At which number of layers does the band gap of Ga2TeSe (P3m1) reach 1.3 eV, within 0.1 eV? Calculations with PBE+D3(BJ) in GPAW can answer this. Runs were possible at a fixed set of settings only. These were 1, 2, 3 and 4 layers.

A first calculation at 2 layers gives 1.0 eV. The result is below the target. We need a second point to learn the direction. At 3 layers, we get 0.8 eV. We went the wrong way. At 1 layer, on the opposite side, the calculation gives 1.3 eV. This is close enough to the target of 1.3 eV. The search stops after three runs.

Here are all the runs from this search, in the order they were carried out.

| layers | band gap (eV) |
|---|---|
| 2 | 1.0 |
| 3 | 0.8 |
| 1 | 1.3 |